At which share of Na replaced by Li does the lattice parameter a of Na (hcp) reach 3.5406 Å, within 0.0300 Å? This is answered with PBEsol calculations in VASP 6.6.1. The available settings are limited to 0, 33.3, 83.3 and 100 %.

Starting at 0 %, the calculation gives 3.7055 Å.

Run one sat at the edge of the available settings and came out too high. With one side left to search, 83.3 % is next. Result: 3.1808 Å.

A straight line through the last two runs reaches the target at about 26 %. The nearest available setting, 33.3 %, gives 3.5310 Å.

The target is 3.5406 Å, and this result is within tolerance. The search ends after three runs.